Among 11 crystals of space group Cm, we seek one with an effective electron mass of 0.58 mₑ within 0.02 mₑ. The effective electron mass is calculated for one candidate at a time with PBE+D3(BJ) in the unnamed code. The following table gives the band gap of the candidates, taken from previous calculations.

| candidate | band gap (eV) |
|---|---|
| Sc2Bi2Te3Se3 | 0.39 |
| Cd3Br5Cl | 2.75 |
| W4Te3S5 | 0.68 |
| AlGa2In3Se6 | 0.95 |
| Be2IBr3 | 4.87 |
| BiSb3Se5S | 0.33 |
| As3PH16F4 | 4.96 |
| GaIn3Se4 | 0.32 |
| Bi4I3Br | 0.54 |
| AlGaIn2TeSe3 | 0.66 |
| In4TeSeS2 | 0.49 |

Earlier results for crystals of space group Cm show that those with a larger band gap mostly also have a larger effective electron mass. This tendency guides the choice of candidates.

1. The search starts with Cd3Br5Cl, which gives 0.29 mₑ.
2. The value lies below the target. The next candidate, As3PH16F4, has a larger band gap of 4.96 eV and gives 0.60 mₑ.

Accordingly, this is the crystal in question, and the search ends here.